**Screening oxygen-doped crystals that contain nitrogen for a wanted substitution energy**

Goal: among 12 oxygen-doped crystals that contain nitrogen, find one with a substitution energy of -1.29 eV (tolerance 0.10 eV). Each candidate is calculated separately in GPAW at the PBEsol level. From previous calculations, the distance to the site's neighbours of each candidate is listed below.

```
candidate,crystal structure,defect,mean distance to neighbours (Å)
AlB5N6,R3,"O-doped, cell of 48 atoms",1.5731
MoN,P6_3mc,"O-doped, cell of 32 atoms",2.2211
Ge5SnN8,R-3m,"O-doped, cell of 28 atoms",2.1096
SiGe5N8,Pm,"O-doped, cell of 28 atoms",1.9132
AlN,rock salt,"O-doped, cell of 32 atoms",2.0977
Si3N4,P6_3/m,"O-doped, cell of 28 atoms",1.8089
Si3Ge3N8,Cc,"O-doped, cell of 28 atoms",1.8974
ScInN2,P4/mmm,"O-doped, cell of 32 atoms",2.3328
Ge3N4,Fd-3m,"O-doped, cell of 28 atoms",2.0632
ZrN,rock salt,"O-doped, cell of 32 atoms",2.3544
Si2GeN4,P2_1/m,"O-doped, cell of 28 atoms",1.8942
BN,zinc blende,"O-doped, cell of 54 atoms",1.6520
```

Choice of candidate uses a trend from earlier results: among oxygen-doped crystals that contain nitrogen, those with a larger distance to the site's neighbours mostly have a lower substitution energy.

First candidate: O-doped ScInN2, with a substitution energy of -2.54 eV. The result lies below the target. The next candidate therefore has a smaller distance to the site's neighbours: O-doped Ge5SnN8, at 2.1096 Å, which gives -1.49 eV. The last two results, joined by a straight line, point to a distance to the site's neighbours of about 2.0671 Å. Taking O-doped Ge3N4, at 2.0632 Å, gives -1.25 eV. This is the crystal that was looked for, so the search stops here.